We want the Fermi velocity of CoPt (WC type) to come to 3.596 ×10⁵ m/s, give or take 0.005 ×10⁵ m/s, and we look for the pressure that does this. Each run is an LDA calculation in FLEUR. Before these calculations, the structures had been relaxed with PBEsol, which is not the method used for the values here. Keep in mind that runs are possible only at 0, 2, 4, 6 and 8 GPa.

We start at 0 GPa and obtain 3.582 ×10⁵ m/s. With the first run at one end of the range giving too low a value, the search can only continue toward the other end. The next step is 4 GPa, which yields 3.628 ×10⁵ m/s.

Drawing a straight line through the last two points, we expect the target at about 1.2 GPa. At 2 GPa, the nearest setting we can use, the result is 3.606 ×10⁵ m/s. The settings 0 GPa and 2 GPa are neighbours, and 3.596 ×10⁵ m/s lies between their results. Since neither is close enough, we report 2 GPa as the nearest, with 3.606 ×10⁵ m/s. A straight line between the two results would give 3.596 ×10⁵ m/s at about 1.2 GPa.